Choice of pressure for a target mean nearest-neighbour distance of GaAlAs2 (R3m)

The aim is to find the pressure at which the mean nearest-neighbour distance of GaAlAs2 (R3m) reaches 2.432 Å, within 0.001 Å. Calculations with GFN1-xTB in tblite 0.8.0 are used. The available settings are limited to 0, 0.5, 1 and 1.5 GPa.

A first run at 0 GPa gives 2.438 Å. As the value is too high and pressure usually brings the atoms closer together, the next run uses 1 GPa. The result is 2.426 Å.

Fitting a straight line to the last two runs puts the target near 0.50 GPa. At 0.5 GPa, the nearest available setting, the result is 2.432 Å. The result is within tolerance, which ends the search after three runs.